# A target effective electron mass among single layers

I wanted one of 10 single layers with an effective electron mass of 0.530 mₑ, within 0.020 mₑ. The candidates were calculated one by one with r2SCAN+rVV10 in VASP.

These are the minimum direct gap values from earlier calculations, one per candidate:

```
candidate    minimum direct gap (eV)
SnPS3                            2.2
PtSnSe4                          1.5
ScBiTe2S                         1.2
Ge5Sn3Se4S4                      1.3
AgBiP2Se6                        1.9
SnSeS                            1.7
Bi3SbTe5Se                       1.3
PtSn2Se3S3                       1.5
Hg2MoO4                          2.8
WSeS                             1.8
```

Earlier results for single layers show that a larger minimum direct gap mostly goes with a larger effective electron mass, so that's a useful guide for picking the next candidate. Starting with PtSnSe4, the calculated effective electron mass is 0.436 mₑ. Too low. Moving to a larger minimum direct gap, the next candidate is SnSeS (1.7 eV), which gives 0.338 mₑ. SnSeS went in the opposite direction to what the minimum direct gap suggested, so the minimum direct gap is only a rough guide. Since the result is below the target, I picked a crystal with a larger minimum direct gap, AgBiP2Se6 with 1.9 eV, and got 0.523 mₑ. It's within the tolerance, so this is the one. Total: three runs.